Among 10 crystals of space group I-4m2, I looked for one with an estimated Vickers hardness of 12.88 GPa to within 0.40 GPa, running PET-MAD-S 1.6 in UPET 0.3.1 on one candidate after the other.

For each candidate, the mean nearest-neighbour distance from earlier calculations is as follows.

| candidate | mean nearest-neighbour distance (Å) |
|---|---|
| Ga2InAs3 | 2.50 |
| GaIn2P3 | 2.47 |
| Ga2InSb3 | 2.70 |
| AlB2N3 | 1.65 |
| Ga2InP3 | 2.40 |
| Si5Sn | 2.41 |
| Al8Sb4AsP3 | 2.48 |
| GaIn2As2P | 2.52 |
| Ga2InSb2P | 2.57 |
| Ga2InN3 | 1.99 |

The choice follows a trend seen in earlier results for crystals of space group I-4m2: those with a larger mean nearest-neighbour distance mostly have a lower estimated Vickers hardness.

I started with Ga2InP3 and got an estimated Vickers hardness of 6.47 GPa.

That is too low, so the next pick has a smaller mean nearest-neighbour distance: Ga2InN3, with 1.99 Å. It gives 13.00 GPa.

The value is acceptably close to 12.88 GPa, which makes this crystal the answer.